**Screening of films with (100) faces by band gap**

Goal: find among 13 films with (100) faces one with a band gap of 1.6 eV within 0.1 eV. Candidates are calculated one after another using PBE in Quantum ESPRESSO.

Table of mean nearest-neighbour distances, one per candidate, from earlier calculations:

```
candidate      crystal structure                     film  mean nearest-neighbour distance (Å)
Sn(100)                 I4_1/amd                   11.9 Å                                 3.01
AlNi4Si3(100)                  –  10 Å, Al at the surface                                 2.30
MgGeN2(100)               Pna2_1                    8.3 Å                                 1.86
Al4N3F3(100)                  C2                    8.2 Å                                 1.86
MgSiN2(100)               Pna2_1                   10.6 Å                                 1.79
Co2SeC(100)               Pmn2_1                    8.3 Å                                 1.94
LaAl3Au(100)                I4mm                    4.4 Å                                 2.73
NbW2(100)                   Fmmm                    6.4 Å                                 2.57
GaAlN2(100)               Pmn2_1                    4.8 Å                                 1.85
ScAlAsP(100)              Pmn2_1                    6.1 Å                                 2.42
Al2CuAg(100)                Imm2                    4.4 Å                                 2.55
HfTiO4(100)              P-42_1m                    4.8 Å                                 1.87
Si5Ge2C(100)                 I-4                   13.2 Å                                 2.13
```

Known trend for films with (100) faces: as mean nearest-neighbour distance rises, band gap mostly falls. The choice of candidates follows this. The first candidate is MgGeN2(100). Its band gap comes out as 1.3 eV. The value is too low, so the search moves to a smaller mean nearest-neighbour distance. MgSiN2(100) has 1.79 Å, and its result is 2.2 eV. Too high. So the next pick has a larger mean nearest-neighbour distance. GaAlN2(100), with 1.85 Å, gives 1.6 eV. The target was 1.6 eV. This crystal meets it. No further candidates are needed.